At what biaxial strain in the (0001) plane does the volume per atom of GaS (R-3m) come to 20.33 Å³, within 0.07 Å³? This is settled by calculations with CP2K using LDA. Because runs can be performed only at -2.4, -1.2, 0, +1.2 and +2.4 %, the discussion that follows is confined to these settings.

The first run, at 0 %, gives 20.66 Å³. The result so far was too high, and since stretching a crystal usually gives it more volume, the next run used -1.2 %, which gave 20.31 Å³. This lies within the tolerance, and the search ended there. Exactly 20.33 Å³ would, by interpolation between the runs, be attained near -1.13 %.